At which biaxial strain in the (0001) plane does the density of W2C (CdI2 type) come to 16.78 g/cm³, within 0.03 g/cm³? Calculations with r2SCAN in the unnamed plane-wave code are used to answer this. Calculations are available only at the following settings: -1.6, -0.8, 0, +0.8 and +1.6 %.

A first calculation at 0 % gives 16.83 g/cm³. It is known that stretching a crystal usually lowers its density. With the current value too high, the next run therefore uses +1.6 % and returns 16.55 g/cm³.

The results at 0 % and +1.6 % lie on either side of the target. A run at +0.8 %, between them, gives 16.69 g/cm³. The search ends without a suitable setting. The target of 16.78 g/cm³ lies between the results for the adjacent settings 0 % and +0.8 %, yet both fall outside the tolerance. The closer of the two is 0 %, with 16.83 g/cm³. A straight line between them reaches the target at roughly +0.29 %.